### Which value of the pressure brings BaCaSeO (P4/mmm) to the wanted minimum direct gap

I wanted to find the pressure at which BaCaSeO (P4/mmm) has a minimum direct gap of 1.47 eV (tolerance 0.01 eV), so I ran ABINIT 10.8.3 with WC at several settings. The structures themselves come from an earlier relaxation with PBE. I can't choose the setting freely. The runs can be done at 0, 1.5, 3 and 4.5 GPa and at no other values.

I began with 0 GPa, which gave 1.58 eV. The value from my first run was too high, and that run had used the last setting available in that direction. That left one side only, so I tried 1.5 GPa and got 1.53 eV. From a linear estimate based on the last two results, the target should lie near 3.3 GPa. I ran the closest available setting, 3 GPa, and got 1.48 eV. That falls within the tolerance, so I did not need further runs. It took three runs in all.